This search finds the biaxial strain in the (110) plane for which the minimum direct gap of Ba2ZrTiO6 (P4mm) equals 2.479 eV within 0.006 eV. Calculations: PBEsol, the unnamed code. The available settings are -3, -2, -1 and 0 %. No other settings can be run.

At -3 %, the first run gives 2.571 eV.

After a first run at the end of the range that came out too high, only one direction is left. -1 % gives 2.479 eV.

This is within the tolerance, so the search ends.